**Determination of the biaxial strain in the (0001) plane at which MgZn3S4 (P3m1) attains a prescribed minimum direct gap**

The question addressed here is which biaxial strain in the (0001) plane yields a minimum direct gap of 2.952 eV for MgZn3S4 (P3m1), within 0.005 eV. It is answered by r2SCAN+D3(BJ) calculations in the unnamed plane-wave code. The settings accessible to the calculations are restricted to -1.5, -0.75, 0, +0.75 and +1.5 %.

Starting at 0 %, the calculation yields 2.931 eV. With the value too low and the direction of change not yet known, a second setting, +0.75 %, is tried. This gives 2.902 eV.

The straight line through the two latest values crosses the target at roughly -0.54 %. Accordingly, -0.75 % is chosen as the nearest available setting, and 2.953 eV is obtained. The result therefore agrees with the target of 2.952 eV within the tolerance, so no further runs were made. In total, three runs were required.